We look for the biaxial strain in the (0001) plane that brings the mean nearest-neighbour distance of WMoSeS3 (P3m1) to 2.427 Å, to within 0.001 Å, with PET-MAD-S 1.6+D3(BJ) calculations run in UPET. No setting other than -1, 0, +1 and +2 % can be run.

At +2 %, the first result is 2.443 Å.

The value so far is too high. Since stretching a crystal usually moves its atoms apart, the next setting is 0 %, which gives 2.427 Å.

The result is close enough to 2.427 Å, and the search ends here.